**Crystals that contain bismuth with a prescribed Young's modulus**

Among 12 crystals that contain bismuth, we look for one with a Young's modulus of 187 GPa, to within 7 GPa. Candidates are calculated one after another with SevenNet-l3i5 in SevenNet. The table gives the mean nearest-neighbour distance of the candidates, taken from earlier calculations.

```
candidate,mean nearest-neighbour distance (Å)
ScFeBi2O6 (R3),2.10
Tl3BiSe3 (R3m),2.91
Al2Ga5BiO12 (R3),1.95
Pt4PbBi2Sb (Pmm2),2.81
Ba3Na3Bi2P (P-6),3.32
In2BiSe4 (P4/nnc),2.69
Sr2AlBiO6 (P4/mmm),2.12
BaMg2Bi2 (P-3m1),3.11
NiBiO3 (cubic perovskite),2.06
GaNi2Bi (Pmc2_1),2.50
AlGaBi2 (P3m1),2.79
LiAgBi2O6 (R3),2.17
```

Earlier results for crystals that contain bismuth show that those with a larger mean nearest-neighbour distance mostly have a lower Young's modulus. This guides the choice of the next candidate.

The first candidate is In2BiSe4. Its Young's modulus comes out at 24 GPa. Since the value is below the target, we move to a smaller mean nearest-neighbour distance and take NiBiO3, whose mean nearest-neighbour distance is 2.06 Å. The result is 188 GPa. The tolerance is met, and the search ends with this crystal.